A screen of titanium vacancies by defect formation energy

We looked for a crystal among 11 titanium vacancies whose defect formation energy is 5.1 eV, with a tolerance of 0.5 eV. Each candidate was calculated in turn with SevenNet-l3i5 in SevenNet.

Here are the outward shifts of the neighbours of all the candidates, as found in earlier calculations.

```
candidate  crystal structure                                      defect  mean outward shift of neighbours (Å)
TiCo2            cubic Laves                Ti vacancy, cell of 23 atoms                                 -0.03
TiCd2SnO6                 R3                Ti vacancy, cell of 39 atoms                                  0.27
Hf3TiN4                Pm-3m                Ti vacancy, cell of 31 atoms                                  0.12
Ti3CN2                  Immm  Ti vacancy (site 1 of 2), cell of 29 atoms                                  0.08
Sr3Ti2O7              I4/mmm                Ti vacancy, cell of 23 atoms                                  0.10
TiNbCo4                F-43m                Ti vacancy, cell of 23 atoms                                 -0.02
Ti2CS               P6_3/mmc                Ti vacancy, cell of 31 atoms                                  0.07
TiSi5C6                 P3m1                Ti vacancy, cell of 47 atoms                                  0.54
ScTiCo4                F-43m                Ti vacancy, cell of 23 atoms                                  0.00
Ti2SiGe                 P2/m                Ti vacancy, cell of 23 atoms                                 -0.07
ZrTi7N4                 Amm2  Ti vacancy (site 2 of 4), cell of 23 atoms                                  0.14
```

To pick candidates, we used a trend from earlier results for titanium vacancies. There, a larger outward shift of the neighbours mostly comes with a higher defect formation energy.

For the Ti vacancy in ScTiCo4, our first candidate, we get a defect formation energy of 2.2 eV.

This is lower than we want, so we went to the Ti vacancy in Sr3Ti2O7, whose outward shift of the neighbours of 0.10 Å is larger. We get 14.7 eV.

This is too high, so next we tried a crystal with a smaller outward shift of the neighbours: the Ti vacancy in Ti2CS, whose outward shift of the neighbours is 0.07 Å. It gives 4.3 eV.

Since this is too low, the next candidate should have a larger outward shift of the neighbours. We chose the Ti vacancy in Ti3CN2 (0.08 Å) and got 4.9 eV.

Since this is within the tolerance of the target, we can stop here.